NaCa2LaTi4O12 (P-42m): finding the biaxial strain in the (100) plane that gives a chosen mean nearest-neighbour distance

The question is which biaxial strain in the (100) plane gives NaCa2LaTi4O12 (P-42m) a mean nearest-neighbour distance of 2.073 Å, to within 0.001 Å. I answered it with MACE-MPA-0 calculations in MACE 0.3.16. Runs are only available at -0.8, 0, +0.8 and +1.6 %.

First run at 0 %, result 2.068 Å. Since stretching a crystal usually moves its atoms apart and the value so far is too low, +1.6 % is the next setting to try. It gives 2.081 Å. A straight line through the last two runs reaches the target at about +0.62 %. The nearest available setting is +0.8 %, which gives 2.075 Å. There is no setting that hits 2.073 Å. It falls between the results of the adjacent settings 0 % and +0.8 %, both outside the tolerance. Closest: +0.8 %, with 2.075 Å. By linear interpolation the target corresponds to about +0.57 %.

All runs, in the order they were made:

```
strain (%),mean nearest-neighbour distance (Å)
0,2.068
1.6,2.081
0.8,2.075
```